**GaTlAsP (Pmm2): the strain along [001] under uniaxial stress required for a given volume per atom**

Calculations with LDA in GPAW 26.7.0 were used to find the strain along [001] under uniaxial stress at which GaTlAsP (Pmm2) has a volume per atom of 24.109 Å³, within 0.010 Å³. The settings at which runs are possible are limited to -1, 0, +1 and +2 %.

A value of 24.181 Å³ was obtained from the first run, at 0 %. So far the value is too high. The next setting, -1 %, was picked on the side indicated by the fact that stretching a crystal usually gives it more volume, and it gave 24.109 Å³. This lies within the tolerance, and the search was stopped after two runs.